Among 9 crystals of space group I4/mmm, one with a maximum zone-centre phonon frequency without LO shift of 386.97 cm⁻¹ ± 20.00 cm⁻¹ is sought. Each candidate is calculated in turn, using PET-OMat-S in UPET.

For each candidate, the mean nearest-neighbour distance is already available from earlier calculations. Values are listed below.

| candidate | mean nearest-neighbour distance (Å) |
|---|---|
| TaNiSi2 | 2.59 |
| LiCu2 | 2.51 |
| Ni2Pt | 2.52 |
| ScFe5Sn2C2 | 2.13 |
| Al2Ru | 2.61 |
| SrC2 | 1.77 |
| Sc2AgS4 | 2.34 |
| CaAl2 | 2.94 |
| TaMo2 | 2.76 |

The choice relies on earlier results for crystals of space group I4/mmm: where the mean nearest-neighbour distance is larger, the maximum zone-centre phonon frequency without LO shift is mostly lower. Starting with ScFe5Sn2C2, the calculation gives 672.65 cm⁻¹. A candidate with a larger mean nearest-neighbour distance should bring the value down. The next one is Sc2AgS4, whose mean nearest-neighbour distance is 2.34 Å, and it gives 394.77 cm⁻¹. This crystal satisfies the search for 386.97 cm⁻¹. Total: two runs.